The aim is to find the biaxial strain in the (001) plane at which the in-plane stress of PbSe (rock salt) reaches −2.3 GPa, within 0.2 GPa. This is determined from PBE calculations in VASP 6.6.1. Results can be obtained for -1.6, -0.8, +0.8 and +1.6 %, and for no setting in between or beyond.

A first run at +1.6 % yields 1.8 GPa. The last result is too high. Given that more stretching needs more tensile stress, the search moves to +0.8 %. This setting yields 0.9 GPa. A linear estimate based on the last two runs gives roughly −2.04 %. The next run uses −1.6 %, nearest to that, and yields −2.2 GPa. This is within the tolerance, and the search ends here.